# Searching films with (001) faces for a given ionisation energy

The task: find, among 14 films with (001) faces, a crystal whose ionisation energy is 6.5 eV within 0.2 eV. We run HSE06@PBE in GPAW 26.7.0, one candidate at a time. Before these calculations, the structures had been relaxed with PBEsol.

For each candidate, the band gap is already known from earlier calculations, as listed here.

```
candidate         crystal structure                     film  band gap (eV)
BaSiN2(001)                    Cmce                    7.6 Å            2.8
BaSe(001)                 rock salt                    6.6 Å            3.0
LiMgN(001)                     Pnma                   10.0 Å            1.3
CaCl2(001)                        –  10 Å, Ca at the surface            6.4
KClO4(001)                     Pnma                    7.3 Å            7.6
Na2S(001)                      Pnma                   12.5 Å            2.9
Hf3Ge2O10(001)                    –   8 Å, Ge at the surface            4.3
ZrS2(001)                    P2_1/c                   12.4 Å            2.0
Na2SO4(001)                    Fddd                    6.2 Å            6.5
Zn2Te3O8(001)                  C2/c                   11.5 Å            4.8
HfO2(001)                  I4_1/amd                   10.5 Å            5.5
Ba2ZrO4(001)                 I4/mmm                   20.2 Å            4.2
MgSn2O5(001)                   Cmcm                   15.3 Å            2.7
Ca3Mo3Se4O8(001)                  –   8 Å, Se at the surface            2.1
```

Earlier results for films with (001) faces show that those with a larger band gap mostly have a higher ionisation energy. We use this to choose the next candidate.

Starting with MgSn2O5(001), we get 7.9 eV. Too high, which points to a smaller band gap. LiMgN(001), at 1.3 eV, gives 3.6 eV. Fit a straight line to the last two results and the target falls at a band gap of roughly 2.2 eV. We take Ca3Mo3Se4O8(001), with 2.1 eV, and get 6.2 eV. Look at the interval first. The rule and the results put the wanted band gap between 2.1 eV and 2.7 eV. Then look at what is still untried: none of it lands in that interval. That leaves Ca3Mo3Se4O8(001) as the closest result, at 6.2 eV, after three runs.